The goal here is to find the strain along [1-100] under uniaxial stress at which Tc (hcp) has a density of 11.43 g/cm³, within 0.01 g/cm³. We answer this with r2SCAN, using VASP 6.6.1. You may choose only among -1.2, 0, +1.2 and +2.4 %, since no other settings can be run.

At −1.2 %, the first run gives a value of 11.47 g/cm³.

At this point the value is too high. It is known that stretching a crystal usually lowers its density, so the search moves to +1.2 %. The result there is 11.38 g/cm³.

A straight line through the last two runs reaches the target at about −0.1 %. The nearest available setting is 0 %, which gives 11.43 g/cm³.

That is close enough to 11.43 g/cm³, and no further runs are needed.